At which strain along [001] under uniaxial stress does the volume per atom of K2SiF6 (Fm-3m) reach 15.70 Å³, within 0.01 Å³? Calculations with PET-OMat-S in UPET answer this. The settings available for runs are -1.6, -0.8, 0, +0.8 and +1.6 %, and no others.

The search begins with a run at -1.6 %, which gives 15.56 Å³. The current value is too low. The next setting follows from physics, because stretching a crystal usually gives it more volume. We choose 0 %. It yields 15.65 Å³. Drawing a straight line through the last two results gives about +0.89 %. The nearest setting we can use is +0.8 %. There the value is 15.70 Å³. This falls within the tolerance of the target value, 15.70 Å³. The search ends after three runs.